### A target Young's modulus: choosing among crystals that contain gallium

To find which of 15 crystals that contain gallium has a Young's modulus of 84 GPa, within 6 GPa, we run PET-OMAD-S calculations in UPET 0.3.1 on one candidate at a time.

We start from the formation energy values of the candidates, which come from earlier calculations:

```json
[
  {"candidate": "Ga5SbAsP3", "structure": "R3m", "formation energy (eV/atom)": -0.2884},
  {"candidate": "GaIn4As5", "structure": "Imm2", "formation energy (eV/atom)": -0.2119},
  {"candidate": "Al2Ga2SbAs3", "structure": "Pmm2", "formation energy (eV/atom)": -0.2888},
  {"candidate": "Ti2GaB", "structure": "P6_3/mmc", "formation energy (eV/atom)": -0.4413},
  {"candidate": "Al2Ga2PN3", "structure": "Pmm2", "formation energy (eV/atom)": -0.7479},
  {"candidate": "Al4Ga4Sb6PN", "structure": "I-42m", "formation energy (eV/atom)": -0.0569},
  {"candidate": "Al3Ga2SbAs2P2", "structure": "Cm", "formation energy (eV/atom)": -0.3481},
  {"candidate": "Al3GaSbAs3", "structure": "Cm", "formation energy (eV/atom)": -0.3203},
  {"candidate": "Ga4InAs2P3", "structure": "Cm", "formation energy (eV/atom)": -0.3205},
  {"candidate": "Sc3GaInN5", "structure": "Cm", "formation energy (eV/atom)": -1.2168},
  {"candidate": "AlGa2In2As5", "structure": "Imm2", "formation energy (eV/atom)": -0.2734},
  {"candidate": "AlGaAu", "structure": "half-Heusler", "formation energy (eV/atom)": -0.3400},
  {"candidate": "Sc2Ta2GaAs", "structure": "F222", "formation energy (eV/atom)": -0.5660},
  {"candidate": "Ga4In3N7", "structure": "R3m", "formation energy (eV/atom)": -0.2800},
  {"candidate": "GaIn3Sb2As2", "structure": "P-4m2", "formation energy (eV/atom)": -0.1368}
]
```

Earlier results for crystals that contain gallium show that those with a higher formation energy mostly have a lower Young's modulus. We use this to guide the choice. Starting with Ga4InAs2P3, we get a Young's modulus of 94 GPa. This lies above the target. A crystal with a higher formation energy comes next, namely AlGa2In2As5 (-0.2734 eV/atom), and the result is 76 GPa. That is too low, so the next crystal should have a lower formation energy: Al3GaSbAs3, with -0.3203 eV/atom. It gives 86 GPa. This crystal meets the target within the tolerance, and the search ends after three runs.